A step-by-step search among crystals that contain gallium for a target maximum atomic spin moment

In this example we search among 10 crystals that contain gallium. The goal is a maximum atomic spin moment of 4.312 μB, within 0.080 μB. We run PBE calculations in CP2K, one candidate after another. Keep in mind how the structures were prepared. They were relaxed earlier with PBEsol.

The next table shows one known value per candidate. It is the density of states near the Fermi level, taken from earlier calculations.

```
candidate,DOS within 0.2 eV of the Fermi level (states/eV per atom)
MnGa2Ir (P4/mmm),0.4
MnGa2GeO6 (P-6m2),0.1
CeGa2Ni2 (I4/mmm),1.9
GaFe3 (Fm-3m),0.9
Mn3Ga (I4/mmm),0.7
Mn3Ga (Fm-3m),0.8
MnGa2PbO6 (P-6m2),0.1
MnGa2SnO6 (P-6m2),0.2
Ga2FeS4 (P-42m),0.1
MnGa2SiO6 (P-6m2),0.1
```

Earlier work on crystals that contain gallium gives us a hint. If the density of states near the Fermi level is higher, the maximum atomic spin moment is mostly smaller. We follow this hint when choosing.

First we calculate MnGa2SnO6. The result is 3.838 μB.

This falls short of the target. Next we look for a lower density of states near the Fermi level. We take MnGa2GeO6, whose density of states near the Fermi level is 0.1 states/eV per atom. It yields 4.319 μB.

This crystal is the one we wanted. The search ends after two runs.